### Search for the biaxial strain in the (11-20) plane that gives HfNb2CN2 (P3m1) the wanted mean nearest-neighbour distance

For HfNb2CN2 (P3m1), the biaxial strain in the (11-20) plane was sought at which the calculated mean nearest-neighbour distance equals 2.1674 Å within 0.0020 Å. All runs used PBEsol in VASP. At -2, -1, 0, +1 and +2 %, and at no other setting, runs could be performed.

The search begins at 0 %, where the result is 2.2104 Å. Because stretching a crystal usually moves its atoms apart, a result that is too high points to −2 % as the next setting. That run gives 2.1672 Å. Since this is within the tolerance, no further runs are needed, and the search is complete after two runs. By interpolation, the setting that gives exactly 2.1674 Å is close to −1.99 %.